The question is which pressure brings the volume per atom of ScAl2InN4 (P3m1) to 12.446 Å³, within 0.020 Å³. It is answered with MACE-MPA-0+D3(BJ) in MACE. Values are available at 0, 1.5, 3 and 4.5 GPa. Other settings have no entries.

Run 1 is at 0 GPa. The result is 12.549 Å³. Because pressure lowers the volume per atom, a value that is too high calls for a move to 3 GPa. The run with 3 GPa gives 12.332 Å³. The last two runs give a linear estimate of about 1.4 GPa. The next run is at 1.5 GPa, the nearest available setting. It gives 12.438 Å³. The result is within the tolerance, so no further run is needed.

The table below lists all runs described above, in the order they were made.

```
pressure (GPa),volume per atom (Å³)
0,12.549
3,12.332
1.5,12.438
```